## Strain along [1-100] under uniaxial stress required for a target band gap in Mo2SeS3 (P3m1)

The question was at which strain along [1-100] under uniaxial stress the band gap of Mo2SeS3 (P3m1) reached 0.54 eV, within 0.01 eV. It was answered with PBE+D3(BJ) calculations in VASP 6.6.1. Runs were available for 0, +1.2, +2.4 and +3.6 %, and only for these.

The search began at 0 %, which gave 0.70 eV. Next came +2.4 %, which gave 0.63 eV. It was chosen because the first run, made at an extreme setting, had given a value that was too high, leaving settings on one side only. The last step went the right way but not far enough, so +3.6 %, further on, was run next. It gave 0.54 eV. The result lay within the tolerance of the target, so no further runs were made.